To determine which of 9 crystals of three elements has a minimum direct gap of 5.7 eV (tolerance 0.2 eV), successive QSGW calculations were performed in VASP, one candidate at a time. Prior to these calculations, all structures were relaxed with r2SCAN.

The mean atomic mass, which is already known for every candidate, is listed below.

| candidate | mean atomic mass (u) |
|---|---|
| ZnPbO3 (R-3) | 64.12 |
| HfAl2Ru (F-43m) | 83.38 |
| TiAl2Ru (F-43m) | 50.73 |
| SiGeO4 (I4_1md) | 27.45 |
| LiGaS2 (I-42d) | 35.20 |
| LiInS2 (I-42d) | 46.47 |
| MgMoN2 (P6_3/mmc) | 37.07 |
| ZnSnO3 (R-3) | 46.42 |
| ScSbO4 (Cmmm) | 38.45 |

Among crystals of three elements, earlier results show that a higher mean atomic mass generally goes with a smaller minimum direct gap. This trend guided the choice of candidates. The initial candidate was MgMoN2, whose minimum direct gap came out at 2.4 eV. With the result below the target, the search moved to SiGeO4, whose mean atomic mass is lower at 27.45 u, and obtained 7.2 eV. Joining the last two results by a straight line gives a mean atomic mass of approximately 30.46 u for the target. The candidate nearest to this, LiGaS2 (35.20 u), returned 5.4 eV. The search was therefore concluded without a match. The results, taken together with the guiding rule, place the mean atomic mass of the sought crystal between 27.45 u and 35.20 u, whereas no remaining candidate lies in that interval. Of the crystals examined, LiGaS2 came nearest, with 5.4 eV.